Finding a crystal with a chosen formation energy among crystals that contain yttrium

Which of these 10 crystals that contain yttrium has a formation energy of -0.63 eV/atom, within 0.10 eV/atom? We calculate the formation energy for one candidate at a time, using LDA in CP2K.

The table below lists the mean atomic mass of each candidate, which we already know.

| candidate | mean atomic mass (u) |
|---|---|
| Y2ScAlO6 (R-3) | 34.57 |
| YScN2 (P4/mmm) | 40.47 |
| YScAs2 (P4/mmm) | 70.93 |
| YVAs4 (Pmn2_1) | 73.26 |
| YSc4N5 (R-3m) | 33.88 |
| Y2ScAg3O6 (C2/m) | 53.53 |
| Y2Sc5GaN8 (C222) | 36.52 |
| LaYSc2O6 (I-42m) | 41.37 |
| YScP2 (P4/mmm) | 48.95 |
| Y6SiPbC2 (P4/mmm) | 79.27 |

For crystals that contain yttrium, a higher mean atomic mass mostly goes with a higher formation energy, as earlier results show. That helps us decide which candidate to try.

We begin with YSc4N5, and the result is -2.33 eV/atom.

Too low. So we look for a higher mean atomic mass and choose Y2ScAg3O6, at 53.53 u. Its result is -2.50 eV/atom.

The value for Y2ScAg3O6 went the wrong way, even though its mean atomic mass suggested otherwise. So the mean atomic mass is not all that counts, and we continue. Since the result is too low, the next candidate should have a higher mean atomic mass. We take Y6SiPbC2 (79.27 u) and get -0.61 eV/atom.

With -0.61 eV/atom for Y6SiPbC2, we have reached the target of -0.63 eV/atom, after three runs.